Locating a crystal with a given minimum direct gap among crystals of space group P4_12_12

The task is to find, among 14 crystals of space group P4_12_12, one with a minimum direct gap of 6.51 eV within 0.20 eV. Candidates are calculated one after another using PBEsol in VASP. From previous calculations we already know the mean nearest-neighbour distance of each candidate. These values are collected in the following table.

| candidate | mean nearest-neighbour distance (Å) |
|---|---|
| SiS2 | 2.12 |
| LiInO2 | 1.97 |
| TiO2 | 1.81 |
| TeO2 | 1.92 |
| LiScO2 | 1.96 |
| GeF2 | 1.89 |
| PbF2 | 2.33 |
| GeS2 | 2.21 |
| CO2 | 1.37 |
| ZnP4 | 2.24 |
| SnF2 | 2.13 |
| ZnP2 | 2.23 |
| SiSe2 | 2.28 |
| SiO2 | 1.62 |

Earlier results for crystals of space group P4_12_12 show that those with a larger mean nearest-neighbour distance mostly have a smaller minimum direct gap, and we use this to guide the choice.

We start with GeF2. Its minimum direct gap is calculated to be 4.25 eV. The value lies below the target, and the next choice is therefore SiO2, with a smaller mean nearest-neighbour distance of 1.62 Å. Its result is 5.55 eV. A straight line through the last two results puts the target at a mean nearest-neighbour distance of about 1.42 Å. Of the remaining candidates, CO2 comes nearest (1.37 Å), and it gives 6.65 eV. This is the crystal we were looking for, so the search stops here.